The aim is a crystal with a bulk modulus of 271.14 GPa, within 4.00 GPa, chosen from 13 crystals of space group P2/m that contain nitrogen. Candidates are calculated one by one with PET-MAD-S 1.6 in UPET 0.3.1. I start from the formation energy of the candidates, which is known from earlier calculations:

<table>
<tr><th>candidate</th><th>formation energy (eV/atom)</th></tr>
<tr><td>Ti8CN3</td><td>−1.32</td></tr>
<tr><td>ZrWMo2N4</td><td>−0.74</td></tr>
<tr><td>YSc2InN4</td><td>−1.57</td></tr>
<tr><td>TaMo3N4</td><td>−0.68</td></tr>
<tr><td>Sc5AlN6</td><td>−2.05</td></tr>
<tr><td>HfNbMo2N4</td><td>−0.96</td></tr>
<tr><td>Sc5GaN6</td><td>−1.87</td></tr>
<tr><td>Y5InN6</td><td>−1.67</td></tr>
<tr><td>Sc5InN6</td><td>−1.84</td></tr>
<tr><td>Zr3Hf3CN5</td><td>−1.85</td></tr>
<tr><td>Nb6CN5</td><td>−1.09</td></tr>
<tr><td>Sc3AlInN5</td><td>−1.55</td></tr>
<tr><td>Y2ScGaN4</td><td>−1.51</td></tr>
</table>

I rely on a pattern seen earlier for crystals of space group P2/m that contain nitrogen: those with a higher formation energy mostly show a higher bulk modulus.

Starting with ZrWMo2N4, I get 288.65 GPa. That is too high, so I turn to a crystal with a lower formation energy: Nb6CN5, at −1.09 eV/atom. It gives 268.96 GPa. This is near enough to 271.14 GPa, and I take this crystal as the one sought.